Using r2SCAN calculations in VASP, one crystal at a time, we look among 13 crystals of two elements for a minimum direct gap of 1.279 eV, within 0.200 eV. The calculations were done on structures relaxed beforehand with a separate method, PBE. We begin with the mean atomic mass, already known for each candidate and collected in the table.

<table>
<tr><th>candidate</th><th>mean atomic mass (u)</th></tr>
<tr><td>LaBr3 (P6_3/m)</td><td>95</td></tr>
<tr><td>SiS2 (I-42d)</td><td>31</td></tr>
<tr><td>Si3Ge (C2/m)</td><td>39</td></tr>
<tr><td>Si2Sn (P3m1)</td><td>58</td></tr>
<tr><td>In2O3 (P-3m1)</td><td>56</td></tr>
<tr><td>SiO2 (I-42d)</td><td>20</td></tr>
<tr><td>InP (zinc blende)</td><td>73</td></tr>
<tr><td>Na3Sb (P6_3/mmc)</td><td>48</td></tr>
<tr><td>Al2S3 (R-3c)</td><td>30</td></tr>
<tr><td>CaF2 (fluorite)</td><td>26</td></tr>
<tr><td>SiGe (P-6m2)</td><td>50</td></tr>
<tr><td>ZnO (P4_2/mnm)</td><td>41</td></tr>
<tr><td>Si2Sn (Imm2)</td><td>58</td></tr>
</table>

For crystals of two elements, earlier results indicate that mean atomic mass and minimum direct gap mostly run against each other. A higher mean atomic mass tends to mean a smaller value of minimum direct gap, and we let this steer the search. We start with CaF2, for which the calculation gives 7.978 eV. The value lies above the target, so the next candidate should have a higher mean atomic mass. We take InP, with 73 u, and obtain 0.876 eV. This is too low, so we turn to a crystal with a lower mean atomic mass: Si2Sn (P3m1), whose mean atomic mass is 58 u. It gives 0.241 eV. With Si2Sn (P3m1) the value moved the wrong way, which shows that the mean atomic mass is not the only thing that matters. We carry on. We are below the target and therefore move to a lower mean atomic mass. For SiGe, at 50 u, we find 0.469 eV. Since the result is too low, we choose ZnO, whose mean atomic mass of 41 u is lower. The calculation gives 1.139 eV. With this result the search ends, since the crystal matches the target of 1.279 eV.